We want the biaxial strain in the (001) plane at which LiAgGeS3 (P2_1) has a minimum direct gap of 1.58 eV, give or take 0.01 eV, and find it with PBE in Quantum ESPRESSO. Only the settings -1, 0, +1 and +2 % are available for runs.

We start at -1 %, which gives 1.63 eV.

The first setting tried sits at the edge of the range, and the result was too high. Only settings on one side are left to try. 0 % comes next and yields 1.57 eV.

The result lies within the tolerance, which ends the search after two runs.

Interpolated between the runs, the setting for exactly 1.58 eV is about -0.17 %.